Screening crystals with the wurtzite structure for a target band gap

The goal is a band gap of 1.186 eV, within 0.100 eV. We test 11 crystals with the wurtzite structure one by one, using PBE in Quantum ESPRESSO. The structures come from an earlier relaxation with PBEsol.

For each candidate, the known mean atomic mass is given below.

| candidate | mean atomic mass (u) |
|---|---|
| HgTe | 164.09 |
| BSb | 66.28 |
| BP | 20.89 |
| MgO | 20.15 |
| BAs | 42.87 |
| CdO | 64.20 |
| CdSe | 95.69 |
| GeSn | 95.67 |
| BN | 12.41 |
| ZnSe | 72.18 |
| PtSi | 111.58 |

This trend holds for crystals with the wurtzite structure in earlier results: a higher mean atomic mass mostly means a smaller band gap. It guides the next choice.

We start with HgTe. It gives 0.000 eV.

Below the target, the search moves to a lower mean atomic mass and takes PtSi (111.58 u). This gives 0.000 eV.

Since this is too low, a crystal with a lower mean atomic mass is taken next: BSb, with a mean atomic mass of 66.28 u, which gives 0.835 eV.

Linear estimate: a mean atomic mass of about 47.24 u. Nearest remaining candidate: BAs, at 42.87 u. Result: 1.121 eV.

The tolerance is met. The search is complete after four runs.